Picking one of the films that contain antimony by its ionisation energy

We search 14 films that contain antimony for one with an ionisation energy of 5.2 eV, give or take 0.1 eV, running WC in SIESTA 5.4.2 for one candidate at a time. We take structures that were relaxed beforehand with PBEsol, not with the method of these calculations.

Earlier calculations supply the band gap of the candidates. They appear in the following table.

| candidate | crystal structure | film | band gap (eV) |
|---|---|---|---|
| GaIn2SbAs2(11-20) | P3m1 | 4.3 Å | 1.471 |
| AlGaSbAs(11-20) | P3m1 | 4.2 Å | 1.616 |
| CdSbS2Br(010) | C2/m | 5.9 Å | 1.004 |
| Ga5SbAs4(11-20) | R3m | 8.1 Å | 0.910 |
| ScPdSb(110) | half-Heusler | 4.4 Å | 0.596 |
| BiSbSe3(100) | Pnma | 11.6 Å | 0.951 |
| AlGa2Sb2As(010) | Imm2 | 4.2 Å | 1.159 |
| Y2CoAgSb2(11-20) | R3m | 4.6 Å | 0.217 |
| In2SbAs(110) | – | 9 Å, Sb at the surface | 0.726 |
| In3SbAsP(010) | Cm | 6.5 Å | 0.364 |
| Al2SbP(11-20) | P3m1 | 4.1 Å | 1.666 |
| ZnSb(010) | Pbca | 3.8 Å | 1.040 |
| InBSbP(11-20) | P3m1 | 7.8 Å | 0.831 |
| GaIn4Sb5(100) | Imm2 | 4.6 Å | 1.137 |

For films that contain antimony, earlier results link a larger band gap to a higher ionisation energy in most cases. That guides which candidate comes next.

1. InBSbP(11-20) goes first, with an ionisation energy of 4.7 eV.
2. The result lies below the target. Next is AlGa2Sb2As(010), whose band gap is larger (1.159 eV), and it yields 4.8 eV.
3. Below target, so a larger band gap is next: GaIn2SbAs2(11-20) (1.471 eV) gives 5.0 eV.
4. That is too low, so we move to a crystal with a larger band gap: AlGaSbAs(11-20), at 1.616 eV. It gives 5.3 eV.

That matches 5.2 eV, and the search ends with this crystal after four runs.